This search covers 14 crystals that contain titanium. The target is a density of 5.345 g/cm³, with a tolerance of 0.300 g/cm³, and I calculate the candidates singly with PBE in VASP.

The candidates are listed below with their known values of mean atomic mass.

| candidate | structure | mean atomic mass (u) |
|---|---|---|
| TiHg2O4 | I4/mmm | 73 |
| TiMoC | R3m | 52 |
| Ti6CN5 | C2/m | 31 |
| ZrTiSn2O8 | I-4 | 42 |
| KLaTi2O6 | Fm-3m | 37 |
| Y3Ti3Al2C2 | P4mm | 49 |
| TiAu | Pmma | 122 |
| BaTi4Pb3O12 | I4mm | 57 |
| TiW2 | Cmmm | 139 |
| Hf2TiVSe8 | Pm | 91 |
| TiNbAl2Cu4 | P4/mmm | 56 |
| TiNiGe | P4/nmm | 60 |
| LaTiO3 | cubic perovskite | 47 |
| ZrTi2GeO8 | Imm2 | 32 |

I used a trend from earlier results for crystals that contain titanium. Those with a higher mean atomic mass mostly also have a higher density.

The first candidate is Hf2TiVSe8, with a density of 5.867 g/cm³.

Above target, so the next candidate is TiHg2O4, with a lower mean atomic mass of 73 u. It gives 9.271 g/cm³.

The result for TiHg2O4 moved away from the target, against the rule of thumb, so the mean atomic mass is not all that counts. I continue the search. Since the result is too high, I moved to Ti6CN5, whose mean atomic mass is lower at 31 u. The result is 5.276 g/cm³.

This crystal meets the target of 5.345 g/cm³, and I stopped the search here.